# A crystal with a set effective hole mass among crystals of four elements

Search among 14 crystals of four elements for an effective hole mass of 2.7 mₑ within 0.1 mₑ, calculating one candidate at a time with PBEsol in VASP.

Each candidate already has a calculated band gap, listed below.

| candidate | band gap (eV) |
|---|---|
| Sr3HfTiO7 (I4mm) | 1.84 |
| Al3Ga2P4N (Cm) | 1.03 |
| Al3GaSb3P (Cm) | 0.37 |
| CsNaPb2Br6 (P4/mmm) | 1.47 |
| Al2GaSbP2 (Imm2) | 0.67 |
| TaNbH2O6 (R-3) | 2.09 |
| BaCaW2S8 (I-4) | 1.10 |
| ZnBeSi2As4 (I-42m) | 0.41 |
| Al5In2Sb5P2 (Cm) | 0.37 |
| Sr2Sb2S3O2 (C2/m) | 0.96 |
| ZrHf2SiO8 (Cmm2) | 2.59 |
| Li2TaAsO6 (R3) | 2.84 |
| RbLiNb2O6 (R32) | 1.74 |
| Rb2Au2ICl5 (P1) | 0.39 |

Among crystals of four elements, a larger band gap has mostly gone with a larger effective hole mass in earlier results. The choice follows this.

TaNbH2O6 first: 0.7 mₑ. The result is too low, so Li2TaAsO6 follows, its band gap larger at 2.84 eV. Result 2.7 mₑ. It is within tolerance, so this is the crystal sought.